The question addressed was which of 12 crystals of space group R3 attains a minimum direct gap of 2.244 eV, within 0.090 eV. The minimum direct gap was calculated successively for single candidates, using PBE with GPAW. Prior to these calculations, the structures were relaxed with PBEsol.

Known values of the mean atomic mass for the candidates are listed as follows.

| candidate | mean atomic mass (u) |
|---|---|
| ZnCdSn2O6 | 51.1 |
| Ge3Sn3N8 | 49.0 |
| LiTi2InO6 | 31.3 |
| Si5SnC6 | 27.6 |
| Cd2SiGeO6 | 42.2 |
| Ga5InAs6 | 76.1 |
| V2AgHO6 | 30.7 |
| Ga5InN6 | 45.6 |
| Ga5InP6 | 54.1 |
| Na2ZrMoO6 | 32.9 |
| Li2MoSnO6 | 32.5 |
| Cu6Hg3As4S12 | 66.7 |

For crystals of space group R3, it was found earlier that the minimum direct gap is mostly smaller where the mean atomic mass is higher. This trend is used in selecting candidates.

1. For Cu6Hg3As4S12, calculated first, the result was 0.411 eV.
2. The value falls short of the target. Accordingly, Li2MoSnO6, whose mean atomic mass is lower at 32.5 u, was calculated next and yielded 2.214 eV.

The target of 2.244 eV is thus met within the tolerance, and the search is concluded after two runs.